The question here is at which strain along the line at right angles to a shortest lattice vector under uniaxial stress the minimum direct gap of GaInS2 (single layer) reaches 2.008 eV, within 0.020 eV. I answered it with LDA calculations in FLEUR. The structures used here had previously been relaxed with PBEsol. I could run the calculations only at the following settings: -1.5, 0, +1.5 and +3 %.

The first run, at 0 %, gave 1.955 eV. Too low a value and no indication of direction led to a second run, at +3 %, which yielded 1.714 eV. Moving in that direction increased the distance from the target, so the next setting was -1.5 %, on the other side. It gave 2.017 eV. This is within the tolerance, so the search ended there after three runs.